**Search among films with (11-20) faces for a given electron affinity**

This search covers 11 films with (11-20) faces. The target electron affinity is 4.198 eV, within 0.080 eV. Candidates are calculated one after the other with PBE in GPAW. Before these calculations, the structures had been relaxed with PBEsol.

Table: band gap for each candidate, from earlier calculations.

```
candidate          crystal structure    film  band gap (eV)
ZnSnTeSe(11-20)                  R3m  10.2 Å            1.0
ScAlTeC(11-20)                   R3m  15.2 Å            0.5
RbBa2PCl2(11-20)               P-6m2   6.7 Å            0.4
Ga3AsP2(11-20)                  P3m1   3.9 Å            1.8
KTlBr2(11-20)                  P-3m1   9.0 Å            3.2
AlGaInAs3(11-20)                P3m1   6.2 Å            0.3
Sn2PbTe2Se(11-20)               P3m1   6.6 Å            0.4
LiAlO2(11-20)                   R-3m   7.0 Å            3.3
GaAlP2(11-20)                    R3m   7.7 Å            1.3
MgTiIn2N4(11-20)               P-6m2   5.3 Å            0.2
HgZnTe2(11-20)                   R3m   6.7 Å            1.2
```

For films with (11-20) faces, earlier results link band gap and electron affinity. A larger band gap mostly comes with a smaller electron affinity. The choice below follows this.

1. The search starts with Ga3AsP2(11-20). Result: 3.684 eV.
2. The result is too low. Next is a crystal with a smaller band gap: GaAlP2(11-20), with 1.3 eV. It gives 4.173 eV.

This crystal meets the target. The search is complete.